## Tuning the density of MgAu (CsCl type) by biaxial strain in the (111) plane

The aim here is to find the biaxial strain in the (111) plane at which the density of MgAu (CsCl type) reaches 9.747 g/cm³, within 0.040 g/cm³. The calculations use PET-OMat-S in UPET 0.3.1. Calculations were possible only at -3, -1.5, 0, +1.5 and +3 %.

Our first run is at 0 %, and it comes out at 10.183 g/cm³. The value so far is too high. Since stretching a crystal usually lowers its density, the next setting should lie on the side that corrects this, so we try +3 %, which gives 9.767 g/cm³. That is close enough to the target of 9.747 g/cm³, and the search stops after two runs.